# Finding the strain along [1-100] under uniaxial stress that gives SiGe3O8 (R-3) a prescribed effective hole mass

For SiGe3O8 (R-3), the effective hole mass depends on the strain along [1-100] under uniaxial stress. The aim is to find the setting that gives 0.879 mₑ within a tolerance of 0.020 mₑ, and PBE+D3(BJ) calculations in VASP are used for this. The geometries were taken from an earlier relaxation carried out with PBEsol. It is assumed that runs are possible at -1.6, -0.8, 0 and +1.6 % and at no other settings.

First, the calculation is carried out at 0 %. The result is 0.929 mₑ.

This is too high, and from a single run the direction of the next step cannot be known. A second run is therefore made at +1.6 %, giving 0.837 mₑ. No setting meets the tolerance. The neighbouring settings 0 % and +1.6 % give results on either side of 0.879 mₑ, and the nearer of them, from +1.6 %, is 0.837 mₑ. Linear interpolation between the two places the target at about +0.87 %.